In search of the right pressure: the lattice parameter c of HfSnPb2O6 (P4/mmm)

The aim here is to find the pressure at which HfSnPb2O6 (P4/mmm) attains a lattice parameter c of 8.18 Å, to within 0.01 Å. The answer comes from calculations with MACE-MPA-0, run in MACE. Calculations are available only at the following settings: 0, 2.5, 5 and 10 GPa.

A first calculation at 0 GPa yields 8.22 Å. It is well established that pressure usually shortens the lattice parameters. As the current result was too high, the setting 5 GPa was the sensible next choice, and it returned 8.14 Å. A linear estimate from the two most recent results points to roughly 2.5 GPa. The closest setting that can be used is 2.5 GPa, and it yields 8.18 Å. The result falls within the tolerance, which concludes the search.